## Search over the biaxial strain in the (0001) plane for a desired density of SrLi2HfGe2 (P-62m)

The question here is at which biaxial strain in the (0001) plane the density of SrLi2HfGe2 (P-62m) reaches 5.81 g/cm³, within 0.01 g/cm³. We answer it with PBE calculations in VASP. The calculations are restricted to the following settings: -0.5, 0, +0.5 and +1 %.

The first run, at +1 %, gives 5.72 g/cm³. With the value too low, the choice of the next setting follows from the fact that stretching a crystal usually lowers its density. Accordingly, +0.5 % is tried next, and it yields 5.75 g/cm³. From a straight line through the latest two values, the target falls at roughly -0.50 %. Running the nearest setting, -0.5 %, gives 5.81 g/cm³. The result is close enough to the target of 5.81 g/cm³, and the search stops after three runs.